Task: find which of 8 films with (010) faces that contain silicon has a work function of 4.74 eV, within 0.04 eV. The work function is calculated for one candidate at a time with LDA in Quantum ESPRESSO. The table lists the mean nearest-neighbour distance for each candidate, taken from earlier calculations.

| candidate | crystal structure | film | mean nearest-neighbour distance (Å) |
|---|---|---|---|
| Zr2Ti3Si5(010) | – | 10 Å, Zr at the surface | 2.61 |
| TiSi(010) | – | 10 Å, Ti at the surface | 2.60 |
| Hf2Ti3Si5(010) | – | 10 Å, Hf at the surface | 2.61 |
| TiVSi4(010) | Amm2 | 3.4 Å | 2.42 |
| MnCoSi(010) | Pnma | 3.5 Å | 2.31 |
| TiVCo2Si2(010) | P2_1/m | 5.4 Å | 2.28 |
| ZrTiSi4(010) | Pmmn | 5.4 Å | 2.48 |
| Ti3Mo2Si5(010) | – | 10 Å, Mo at the surface | 2.60 |

For films with (010) faces that contain silicon, the work function is mostly smaller where the mean nearest-neighbour distance is larger, according to earlier results. The next candidate is chosen on this basis.

The first candidate is ZrTiSi4(010), with a work function of 4.60 eV. To raise the result, MnCoSi(010) is tried, with a smaller mean nearest-neighbour distance of 2.31 Å. It gives 4.81 eV. The result lies above the target, so the search moves to a larger mean nearest-neighbour distance. TiVSi4(010), at 2.42 Å, gives 4.76 eV. With this crystal the target 4.74 eV is met, and the search ends after three runs.